The target is a longitudinal speed of sound of 7.7 km/s for Mg2Si (antifluorite), with an accepted deviation of 0.1 km/s. The required share of Si replaced by Ge is found from a series of LDA calculations in VASP. The available settings are limited to 0, 25, 50 and 75 %, and no runs are possible at other values.

The initial setting is 50 %, for which the calculation gives 6.7 km/s. The result is too low, and one run does not show which way the setting should be changed. A second run is therefore made at 0 %, giving 7.7 km/s. The search therefore ends, the target of 7.7 km/s having been reached within the tolerance after two runs.